Finding the biaxial strain in the (010) plane that gives BaSrTi2O6 (Cm) a chosen in-plane stress

The aim was to find the biaxial strain in the (010) plane that brings the in-plane stress of BaSrTi2O6 (Cm) to 4.37 GPa, within 0.50 GPa. I calculated it with PBEsol in VASP 6.6.1. I can only run the calculation at the following settings: -1.6, -0.8, +0.8 and +1.6 %.

I started at +0.8 %, which gives 2.22 GPa.

So far the value is too low. Since more stretching needs more tensile stress, I moved to +1.6 %, which gives 4.22 GPa.

This is within the tolerance, so I ended the search here.